Calculations with PBE in GPAW are used to answer one question: at which pressure does TiTaRu2 (Heusler) reach a mean nearest-neighbour distance of 2.698 Å, within 0.002 Å? Only a fixed set of settings can be run: 0, 3, 6 and 12 GPa.

A first calculation at 0 GPa gives 2.710 Å. Here the result is too high. Since pressure usually brings the atoms closer together, we can tell where to look rather than guess. The next run uses 6 GPa, and it yields 2.688 Å.

A straight line through the last two runs reaches the target at about 3.3 GPa. The nearest available setting is 3 GPa, which gives 2.699 Å. This is within the tolerance of the target, so the search ends after three runs.